# Selection among crystals that contain titanium by elastic constant C44

Candidates: 11 crystals that contain titanium. The elastic constant C44 of each is calculated in turn with PET-MAD-S 1.6 in UPET until one reaches 41.0 GPa within 5.0 GPa.

Known formation energies of the candidates, from earlier calculations, are as follows.

```
candidate    structure  formation energy (eV/atom)
TiAl2Cu         P4/mmm                      -0.364
ZrHfTiN3          P3m1                      -1.943
HfTiPC            P3m1                      -1.009
Ti3AlSi          Pm-3m                       0.078
ZrHf2TiN4        I-4m2                      -1.931
Ti4C3N           Pm-3m                      -1.311
TiCu              R-3m                       0.118
TiNbN2             R3m                      -1.306
Ti2WSiC2        P6_3mc                      -0.721
TiTaNbC3          I4mm                      -0.860
Zr2Ti2NbWN6       P3m1                      -1.457
```

Earlier results for crystals that contain titanium show that a higher formation energy mostly goes with a lower elastic constant C44. This guides the choice among crystals that contain titanium. Starting with Ti2WSiC2, the calculated elastic constant C44 is 171.5 GPa. Since the value exceeds the target, TiCu is chosen next for its higher formation energy of 0.118 eV/atom. Result: 43.4 GPa. This crystal satisfies the requirement, so no further candidates are checked. Total: two runs.